# The lattice parameter c of GeSnSe4 (P2/m) as a function of share of Se replaced by S, with a search for a target value

Using PBE+D3(BJ) in VASP, I searched for the share of Se replaced by S that gives GeSnSe4 (P2/m) a lattice parameter c of 6.16 Å, within 0.02 Å. I can give results for 0, 25, 50, 75 and 100 % only, since these are the settings at which runs are possible.

My first run is at 50 % and yields 6.30 Å.

As the value is too high and one run leaves the direction open, my second run is at 0 %, with 6.48 Å.

A linear estimate gives about 89 %. The nearest setting to that is 100 %, where the result is 6.15 Å.

This result is within the tolerance, which ends the search after three runs.

The following table gives every run from the steps above, listed in the order I ran them.

| share replaced (%) | c (Å) |
|---|---|
| 50 | 6.30 |
| 0 | 6.48 |
| 100 | 6.15 |